For HgTe (zinc blende), which strain along [111] under uniaxial stress gives a density of 7.338 g/cm³, within 0.006 g/cm³? I find out by running rev-vdW-DF2 calculations in CP2K. I can only run the calculations at -1, 0, +1 and +2 %, so the answer must be picked from these settings.

I begin with +1 %, which yields 7.321 g/cm³. The value so far is too low. Since stretching a crystal usually lowers its density, I know which side to search on, and I try −1 % next. It gives 7.379 g/cm³.

A straight line through the last two runs reaches the target at about +0.4 %. The nearest setting available is 0 %, and it gives 7.350 g/cm³. I have to stop without a setting that fits. 0 % and +1 % sit next to each other and bracket 7.338 g/cm³, but each result is outside the tolerance. Of the two, 0 % comes closest at 7.350 g/cm³. On a straight line between them, the target would be met at about +0.4 %.